**Thickness of a film with (100) faces and the density of states near the Fermi level of Ti3Al2Ga (C2/m)**

The aim of this series of runs is to find the thickness of a film with (100) faces at which the density of states near the Fermi level of Ti3Al2Ga (C2/m) reaches 1.10 states/eV per atom, within 0.02 states/eV per atom. Each run is a PBEsol calculation in VASP. Runs can be carried out at 4.2, 8.4, 12.6 and 16.9 Å and at no other settings.

At 8.4 Å, the starting point, the calculation yields 1.23 states/eV per atom. The value is above the target. Since one run alone does not tell in which direction to go, a second one follows at 12.6 Å, giving 1.09 states/eV per atom. This is within the tolerance of the target, so the search ended here after two runs.